The biaxial strain in the (010) plane at which Al2GaInO6 (Cm) attains a prescribed density

The question is at which biaxial strain in the (010) plane the density of Al2GaInO6 (Cm) reaches 4.982 g/cm³, within 0.010 g/cm³. It is answered by calculations with SevenNet-0 in SevenNet 0.13.0. At settings other than -3, -2, -1 and 0 %, no runs could be done.

The first run, at -3 %, gives 5.110 g/cm³. The current result is too high, and stretching a crystal usually lowers its density. This fixes the side on which the next setting is chosen. At -1 % the calculation gives 4.978 g/cm³. This result is close enough to the target of 4.982 g/cm³, so the search stops here, after two runs in total. By interpolation between the runs, the setting that gives exactly 4.982 g/cm³ is about -1.06 %.